### Mean nearest-neighbour distance of Ti2N2O (Cmc2_1) as a function of strain along [100] under uniaxial stress

This search uses PBE in CP2K to find out at which strain along [100] under uniaxial stress the mean nearest-neighbour distance of Ti2N2O (Cmc2_1) comes to 1.865 Å, within 0.001 Å. For this, the options are -1, 0, +1 and +2 %, with nothing outside that list.

The first run, at 0 %, gives 1.859 Å. The value so far is too low. Since stretching a crystal usually moves its atoms apart, the next run uses +1 %, which gives 1.862 Å. A straight line through the last two runs reaches the target at about +2.0 %. The nearest available setting is +2 %, which gives 1.865 Å. That falls within tolerance, which finishes the search in three runs.